The biaxial strain in its plane at which the film height of Sc2GeSe4 (single layer) reaches 10.429 Å, within 0.010 Å, is determined from calculations with r2SCAN+rVV10 in VASP. Runs can be carried out at -1.5, -0.75, 0, +0.75 and +1.5 % and at no other settings.

The initial run is performed at 0 % and gives 10.563 Å. A second run is required because the first value lies above the target and a single point does not indicate the direction. At −1.5 %, 10.709 Å is obtained. A linear estimate from the last two runs places the target at about +1.38 %. The calculation is therefore performed at +1.5 %, the closest available setting, and yields 10.432 Å. The target of 10.429 Å is met at +1.5 %, where 10.432 Å is obtained.

All runs described above are listed in the following table in the order in which they were performed.

| strain (%) | height (Å) |
|---|---|
| 0 | 10.563 |
| −1.5 | 10.709 |
| 1.5 | 10.432 |